# How to find the biaxial strain in the (100) plane that gives BaSn2PbO6 (Pmm2) a wanted band gap

We want to find the biaxial strain in the (100) plane at which BaSn2PbO6 (Pmm2) has a band gap of 0.407 eV, allowing 0.020 eV either way. Each run is a calculation with PBEsol in CP2K 2026.2. The geometry of each crystal comes from an earlier relaxation with PBE, a separate method. Runs are available at -1, 0, +1 and +2 % and at no other settings.

Starting at 0 %, the calculation returns 0.540 eV. We are above the target, so we need a second point to see the trend. At +2 % we get 0.288 eV. The straight line through our last two points crosses the target near +1.1 %. Running at +1 %, the closest setting, gives 0.413 eV. We are now close enough to the target of 0.407 eV, and the search is complete after three runs.